## Finding a target density among crystals of space group Pm that contain oxygen

The aim was to find, among 14 crystals of space group Pm that contain oxygen, one whose density is 1.707 g/cm³ to within 0.200 g/cm³. I used PBEsol in VASP and calculated one candidate at a time.

I already had the mean atomic mass for each candidate, as given below.

```
candidate  mean atomic mass (u)
Zr2TiWO8                   45.2
KLiH2O2                    13.3
Rb2TaNbO6                  54.1
HfSiGe2O8                  40.0
HfGe3O8                    43.7
Zn2CdSnO4                  53.2
Li5In3O4                   36.9
Y2Tl2S3O                   87.3
Ba2TeSeO6                  57.7
HfTi3O8                    37.5
MoSnO5                     42.1
ZrGe3O8                    36.4
K2S3N2O3                   25.0
NbSb2PO10                  37.7
```

I relied on a trend seen in earlier results for crystals of space group Pm that contain oxygen: where the mean atomic mass is higher, the density is mostly higher as well.

My first calculation was for MoSnO5. The result is 5.192 g/cm³. The result lies above the target, so the next candidate was K2S3N2O3, with a lower mean atomic mass of 25.0 u. Its result is 2.046 g/cm³. Since the result is too high, the next candidate has a lower mean atomic mass. I chose KLiH2O2 (13.3 u), which gives 1.776 g/cm³. I therefore take this crystal as the answer to the search, after three runs in total.